The task is to find one of 15 crystals of space group C2 that contain fluorine whose density is 4.278 g/cm³, within 0.080 g/cm³. The density is obtained from calculations with PBEsol in VASP, made for a single candidate at a time.

For guidance we have the mean atomic mass of each candidate, which is known in advance and given in the following table.

```
candidate    mean atomic mass (u)
GeSn3F8                     48.40
CoCuF8                      27.45
Sc2In2P3F3                  46.95
MgZnFe2F10                  27.95
Ge3SnF8                     40.72
Li2Nb2N3F3                  29.87
CsRbRe2N4F4                 60.23
Sc2In2As3F3                 60.13
MgZnCo2F10                  28.40
Tc2N3F3                     36.63
Al4N3F3                     20.69
Nb2Ag2N3F3                  50.06
K4ZrHfF12                   36.34
MgV2ZnF10                   27.25
Sc2In2N3F3                  41.86
```

Among crystals of space group C2 that contain fluorine, a higher mean atomic mass has mostly gone together with a higher density in earlier results. The search makes use of this tendency. For the first candidate, CoCuF8, the density is found to be 3.917 g/cm³. This is too low, so a crystal with a higher mean atomic mass comes next: Li2Nb2N3F3, whose mean atomic mass is 29.87 u. It gives 4.275 g/cm³. Li2Nb2N3F3 meets the target with 4.275 g/cm³, after two runs in all.